The question considered here is which of 12 crystals of space group R3m that contain sulfur reaches a transverse speed of sound of 1.64 km/s to within 0.03 km/s. Calculations in SevenNet 0.13.0 with SevenNet-l3i5 address it, candidate by candidate. The mean nearest-neighbour distance of each candidate is known from earlier calculations and is listed in the following table.

```
candidate    mean nearest-neighbour distance (Å)
MgZn3Se2S2                                  2.41
Mg3Zn2Se2S3                                 2.43
Sn4TeS7                                     2.63
CdPbSeS                                     2.86
Zn7Se5S2                                    2.43
MgPbSeS                                     2.78
Zn7SeS6                                     2.37
MgCd3Se2S2                                  2.59
ZnHgSeS                                     2.45
GaHgSbS                                     2.50
MgHg3Se2S2                                  2.61
NbCu3Se3S                                   2.39
```

In selecting candidates, use is made of the observation, based on earlier results for crystals of space group R3m that contain sulfur, that a larger mean nearest-neighbour distance is mostly associated with a lower transverse speed of sound.

As the first candidate, Mg3Zn2Se2S3 is calculated, yielding a transverse speed of sound of 2.38 km/s.

To lower the result, a candidate with a larger mean nearest-neighbour distance is selected, namely MgPbSeS (2.78 Å). It yields 2.11 km/s.

This value is too high, so a crystal with a larger mean nearest-neighbour distance is considered next: CdPbSeS, whose mean nearest-neighbour distance is 2.86 Å. It gives 1.63 km/s.

As this value is within the tolerance of the target, the search is concluded, and this crystal is the one sought.